Our target is a formation energy of -0.94 eV/atom, with a tolerance of 0.09 eV/atom. The candidates are 15 crystals that contain molybdenum. We compute their formation energies one by one with r2SCAN+rVV10 in the unnamed plane-wave code. We already know the mean nearest-neighbour distance for every candidate from earlier calculations. They are collected in the following table.

<table>
<tr><th>candidate</th><th>structure</th><th>mean nearest-neighbour distance (Å)</th></tr>
<tr><td>Nb2V3Mo</td><td>R-3m</td><td>2.675</td></tr>
<tr><td>MoSeS</td><td>Cm</td><td>2.442</td></tr>
<tr><td>IrMo</td><td>R-3m</td><td>2.736</td></tr>
<tr><td>WMoO6</td><td>Pmn2_1</td><td>1.768</td></tr>
<tr><td>WMo2O9</td><td>Cmmm</td><td>1.895</td></tr>
<tr><td>Ti3W2MoSe12</td><td>P-62m</td><td>2.544</td></tr>
<tr><td>W3MoSe8</td><td>P-6m2</td><td>2.530</td></tr>
<tr><td>MoS2</td><td>P6_3/mmc</td><td>2.403</td></tr>
<tr><td>Re2Mo2Te7Se</td><td>Pm</td><td>2.679</td></tr>
<tr><td>NbWMo2</td><td>Cmm2</td><td>2.718</td></tr>
<tr><td>NiMo</td><td>R-3m</td><td>2.644</td></tr>
<tr><td>Ti3Co7Mo3</td><td>R3m</td><td>2.457</td></tr>
<tr><td>PtMoS4</td><td>C2/m</td><td>2.405</td></tr>
<tr><td>TiTaMo2O8</td><td>Pmm2</td><td>2.017</td></tr>
<tr><td>Co3Mo3Si2Sn2</td><td>Pm</td><td>2.363</td></tr>
</table>

For crystals that contain molybdenum, earlier results link the mean nearest-neighbour distance to the formation energy. A larger mean nearest-neighbour distance mostly comes with a higher formation energy. The search follows this trend.

We start with W3MoSe8. The calculation gives -0.65 eV/atom. We are above the target. We therefore move to a smaller mean nearest-neighbour distance. The candidate MoSeS has 2.442 Å and gives -0.91 eV/atom. The value matches the target within the tolerance. This crystal is the one sought, found after two runs.